The task was to find the share of In replaced by Cd at which the density of states near the Fermi level of In2SbP (R3m) reached 0.17 states/eV per atom, within 0.01 states/eV per atom. This was determined with PBE calculations in VASP. Runs were restricted to 0, 7.14, 12.5 and 25 %.

The search started at 7.14 %, which gave 0.14 states/eV per atom. This was too low. With only one run, the direction was not yet known, so a second run was made at 0 %. It gave 0.08 states/eV per atom. A straight-line estimate through the last two results gave roughly 10.7 %. Rounded to the nearest available setting, 12.5 %, this yielded 0.18 states/eV per atom. This satisfied the target value, 0.17 states/eV per atom, within the tolerance. The search was stopped after three runs.